### Search among crystals of space group R3 for a given band gap

Among 12 crystals of space group R3, the search looks for a band gap of 2.584 eV, within 0.100 eV. Each candidate is calculated in turn with PBE in CP2K. All crystal structures had first been relaxed with PBEsol.

Already available for all candidates is the mean atomic mass:

| candidate | mean atomic mass (u) |
|---|---|
| Sc3AlO6 | 25.78 |
| YGa2InO6 | 43.92 |
| Mn3MoGe4 | 68.91 |
| Mn3TeO6 | 38.84 |
| Li2NbVO6 | 25.37 |
| Sn3TeSe3S2 | 87.20 |
| Fe3RuSn4 | 92.93 |
| CrNiBi2O6 | 62.46 |
| Co3PdSi4 | 49.44 |
| YAlGaInO6 | 39.64 |
| Mg3SeS2 | 36.00 |
| TiMnNi2O6 | 31.62 |

The choice is guided by earlier results for crystals of space group R3: where the mean atomic mass is higher, the band gap is mostly smaller. Calculated first, Mn3TeO6 has a band gap of 0.000 eV. Too low, so next is Li2NbVO6, with its lower mean atomic mass (25.37 u). It comes out at 2.566 eV. That matches the target of 2.584 eV, so this is the crystal sought. The search ends after two runs.